The effective hole mass should be 1.3 mₑ, within 0.1 mₑ. Candidates: 12 crystals of four elements, calculated in turn with PBE in CP2K 2026.2. The table lists the band gap of each candidate, taken from earlier calculations.

```
candidate,structure,band gap (eV)
Hf2SiSnO8,Cmm2,2.7
La4ZnHgSe8,I-4,1.5
Sc3GaB2N6,Cm,2.4
BaSrMg4Bi4,P-3m1,0.4
Y2ScTaO7,Cmmm,3.2
LuYSe2F2,R-3m,1.8
ZnAl2GeN4,Pm,1.4
RbScCdN2,P-4m2,0.4
Si2SnCO8,P3,2.5
Li2AlInSe4,I-4,2.1
Mg2ZrHfS6,R3,1.7
SrCaTi2O6,Amm2,2.1
```

The choice of candidates follows a trend seen earlier for crystals of four elements. Those with a larger band gap mostly have a larger effective hole mass.

1. First candidate: Si2SnCO8, effective hole mass 2.3 mₑ.
2. To bring the value down, ZnAl2GeN4 is chosen for its smaller band gap (1.4 eV). Result: 0.7 mₑ.
3. Linear estimate: target near band gap 1.8 eV. LuYSe2F2, at 1.8 eV, is closest among those left and gives 0.4 mₑ.
4. LuYSe2F2 went the wrong way despite its band gap, so the band gap alone does not decide. Continuing. To bring the value up, Sc3GaB2N6 is chosen for its larger band gap (2.4 eV). Result: 1.3 mₑ.

The result is close enough to 1.3 mₑ, and the search ends with this crystal.